## Which pressure puts the onset of strong absorption of Mg2C3 (Pnnm) where we want it

To find the pressure that brings the onset of strong absorption of Mg2C3 (Pnnm) to 3.31 eV (within 0.01 eV), I ran a series of r2SCAN calculations with VASP. The settings available are 0, 3, 6 and 12 GPa. No other values can be run.

A first calculation at 6 GPa comes out at 3.34 eV.
Too high, but a single run doesn't show the trend. A second run at 3 GPa gives 3.31 eV.
The result is within the tolerance around the target, which ends the search after two runs.